# Crystals of two elements: a search by maximum zone-centre phonon frequency without LO shift

Our task is to find, among 11 crystals of two elements, a crystal whose maximum zone-centre phonon frequency without LO shift is 899 cm⁻¹, within 20 cm⁻¹. We use PBE in VASP and calculate one candidate after another. Before we start, it helps to look at the mean nearest-neighbour distance of each candidate. These values come from earlier calculations:

| candidate | mean nearest-neighbour distance (Å) |
|---|---|
| HfC (P3m1) | 1.93 |
| PbF2 (fluorite) | 2.60 |
| Ga4N (Pm-3m) | 2.37 |
| TaGa (Cmmm) | 2.78 |
| LaPd3 (Cu3Au type) | 2.99 |
| Al2Tl (CdI2 type) | 2.96 |
| Al3Co (R-3m) | 2.54 |
| RuO2 (rutile) | 1.96 |
| CuRh (CsCl type) | 2.58 |
| NiIr11 (P-6m2) | 2.70 |
| HgS (wurtzite) | 2.60 |

Earlier results for crystals of two elements show that those with a larger mean nearest-neighbour distance mostly have a lower maximum zone-centre phonon frequency without LO shift. We use this to guide our choice. We begin with PbF2, and the result is 240 cm⁻¹. We are below the target, which points to a smaller mean nearest-neighbour distance. The next candidate is HfC, with a mean nearest-neighbour distance of 1.93 Å, and it gives 910 cm⁻¹. That is the crystal we wanted. The search ends here.